# Finding the right density among crystals of the CsCl type that contain magnesium

This search goes through 13 crystals of the CsCl type that contain magnesium looking for a density of 1.3 g/cm³ (tolerance 0.3 g/cm³). Each candidate is calculated on its own, using PET-OMat-S in UPET 0.3.1.

Here is the mean atomic mass for every candidate, known before the search:

| candidate | mean atomic mass (u) |
|---|---|
| MgMn | 39.62 |
| TmMg | 96.62 |
| LaMg | 81.61 |
| LiMg | 15.62 |
| MgCd | 68.36 |
| MgPt | 109.69 |
| MgTi | 36.09 |
| MgAg | 66.09 |
| CaMg | 32.19 |
| MgAu | 110.64 |
| MgCu | 43.93 |
| MgPd | 65.36 |
| LuMg | 99.64 |

For crystals of the CsCl type that contain magnesium, past results show mean atomic mass and density mostly rising together: a higher mean atomic mass, a higher density. That steers the search.

We started with MgCd. Its density comes out at 5.2 g/cm³. Too high, so we chose CaMg, with a lower mean atomic mass of 32.19 u. It gives 1.7 g/cm³. Since the value exceeds the target, the next candidate is LiMg, whose mean atomic mass is lower at 15.62 u. Its result is 1.3 g/cm³. That settles it: this is the crystal we were looking for.